# Screening crystals that contain hafnium for a wanted value of the Debye temperature

Which of 12 crystals that contain hafnium has a Debye temperature of 476.29 K, within 20.00 K? The Debye temperature is calculated for one candidate at a time with PET-OMAD-S in UPET 0.3.1. For each candidate, the table lists the mean nearest-neighbour distance obtained in earlier calculations.

| candidate | mean nearest-neighbour distance (Å) |
|---|---|
| HfSiSe (P4/nmm) | 2.662 |
| HfV3C4 (Pm-3m) | 2.133 |
| Hf2AsC (R-3m) | 2.418 |
| HfTaCN (P4/mmm) | 2.229 |
| Hf5Pt3Si8 (Pm) | 2.516 |
| ZrHf2TiN4 (Cm) | 2.195 |
| HfCu (CsCl type) | 2.769 |
| HfPt3Si4 (Pm) | 2.477 |
| HfSnS4 (C2/c) | 2.467 |
| HfNi2Sn (Heusler) | 2.685 |
| HfPdWSi (Pmmm) | 2.713 |
| HfSiGe4N8 (R3m) | 1.930 |

In earlier results for crystals that contain hafnium, those with a larger mean nearest-neighbour distance mostly had a lower Debye temperature. This trend is used to decide which candidate to try next.

Candidate 1 is HfSnS4, giving 226.15 K. The result lies below the target, which points to a smaller mean nearest-neighbour distance. The next candidate is HfV3C4, with 2.133 Å, and it gives 704.28 K. Joining the last two results by a straight line gives a mean nearest-neighbour distance of roughly 2.292 Å for the target. The nearest candidate left is HfTaCN (2.229 Å), and it gives 483.09 K. With this the search is complete. This crystal meets the target of 476.29 K within the tolerance.